Sought is the biaxial strain in the (0001) plane that brings the Poisson's ratio of ZnBeSe2 (R3m) to 0.2688, to within 0.0006, as calculated with PBEsol in Quantum ESPRESSO. Results can be obtained for 0, +0.5, +1 and +1.5 %, and for no other settings.

At +1.5 %, the first run gives 0.2650.

Result of the first run: too low, at an extreme setting. That leaves the settings on one side only. Next: +1 %, which gives 0.2688. The search therefore ends here, after two runs, with a result close enough to 0.2688.